Problem: from 14 films with (010) faces, find a crystal with an electron affinity of 3.98 eV (tolerance 0.08 eV). The electron affinity is computed with LDA in SIESTA 5.4.2 for one candidate at a time. The structures were not relaxed with the method used here but were obtained earlier with r2SCAN.

For each candidate, the table lists the band gap obtained in earlier calculations.

| candidate | crystal structure | film | band gap (eV) |
|---|---|---|---|
| Au2O3(010) | Fdd2 | 9.6 Å | 0.202 |
| Cd5HgS6(010) | Cm | 18.9 Å | 1.092 |
| GaIn2Sb3(010) | Imm2 | 13.5 Å | 0.290 |
| CuAsS(010) | Pnma | 5.6 Å | 0.938 |
| ScAlN2(010) | Pna2_1 | 6.8 Å | 2.664 |
| Sc2GeTe3Se(010) | Imm2 | 5.8 Å | 0.501 |
| CaC2(010) | C2/c | 8.2 Å | 1.956 |
| ZnCdSeS(010) | Pmc2_1 | 21.1 Å | 1.240 |
| GaIn2AsP2(010) | Cc | 6.2 Å | 0.510 |
| Na2CuF4(010) | P2_1/c | 4.6 Å | 0.874 |
| AlGa4InN6(010) | Cm | 9.8 Å | 1.819 |
| MgSc2GeO6(010) | P2_1/c | 10.6 Å | 3.041 |
| Si5Sn(010) | Imm2 | 17.8 Å, H-capped | 0.458 |
| HfGeN2O(010) | Cc | 12.3 Å | 1.960 |

For films with (010) faces, earlier results suggest that a larger band gap usually comes with a smaller electron affinity, so the choice follows that trend. We start with CaC2(010), which gives 3.37 eV. Since the value falls short of the target, we turn to a crystal with a smaller band gap, ZnCdSeS(010) (1.240 eV). Its result is 4.63 eV. The last two points, taken on a straight line, give about 1.609 eV as the band gap for the target. The nearest remaining crystal is AlGa4InN6(010), at 1.819 eV, and it yields 4.45 eV. The search ends here without a result. According to the results so far and the rule that guided the search, the band gap of the wanted crystal should lie in the interval from 1.819 eV to 1.956 eV. No untried candidate has a band gap in that interval. The closest value, 4.45 eV, belongs to AlGa4InN6(010).